Among 11 crystals of space group Fmm2, the search is for a crystal with a density of 5.7 g/cm³, within 0.5 g/cm³, and the candidates are taken one by one and calculated with LDA using SIESTA.

The mean atomic mass of each candidate is already known and is listed in the table below.

```
candidate     mean atomic mass (u)
Pb2Se3S                     113.90
Si3Sn                        50.74
ZrTa2NbSi2                  100.37
ZnAg2GeSe2S2                 71.98
ZnAu2GeSe2S2                 94.25
ZnCu2GeSe2S2                 60.90
ZrTa2MoSi2                  100.87
InB2P3                       38.23
TaWMo                       153.58
TaW7N8                       98.74
BN                           12.41
```

For crystals of space group Fmm2, earlier results indicate that a higher mean atomic mass mostly comes with a higher density. This relation is used to direct the search.

For the first candidate, InB2P3, the result is 3.6 g/cm³. The result is too low, so a candidate with a higher mean atomic mass is needed, and Si3Sn, at 50.74 u, gives 3.5 g/cm³. The result for Si3Sn moved away from the target, contrary to the rule of thumb, which shows that the mean atomic mass is not all that counts. The search nevertheless continues. Because the value is below the target, ZnAg2GeSe2S2 is tried next, since its mean atomic mass of 71.98 u is higher. It returns 5.4 g/cm³. The search therefore ends with this crystal, which matches the target of 5.7 g/cm³ after three runs.